Using UPET with PET-OMAD-S, candidates among 12 crystals of three elements are calculated one by one until one has a longitudinal speed of sound of 5.8 km/s, within 0.2 km/s.

Earlier calculations give the volume per atom of each candidate:

| candidate | structure | volume per atom (Å³) |
|---|---|---|
| Al3AsP2 | Imm2 | 21.2 |
| Hf4CN3 | Pm-3m | 11.6 |
| Ba3MgS4 | Pm-3m | 29.3 |
| ZnCd2S3 | P3m1 | 22.8 |
| SrCa3Si8 | C222 | 20.5 |
| Si3SnC4 | P-43m | 11.6 |
| Sc3AlN4 | I4/mmm | 10.5 |
| ZnSnAs2 | Amm2 | 25.1 |
| K4BrF3 | Pm-3m | 24.5 |
| K4HCl3 | Pm-3m | 29.3 |
| NbWMo2 | Heusler | 15.9 |
| Sc3InN | Pm-3m | 17.2 |

Choice of candidate uses a trend from earlier results: among crystals of three elements, those with a larger volume per atom mostly have a lower longitudinal speed of sound.

The first calculation, for K4BrF3, gives 3.9 km/s. To bring the value up, NbWMo2 is chosen (volume per atom 15.9 Å³, smaller). Result: 5.5 km/s. The result lies below the target. The next candidate therefore has a smaller volume per atom: Hf4CN3, at 11.6 Å³, which gives 5.9 km/s. This is the crystal that was looked for, so the search stops here.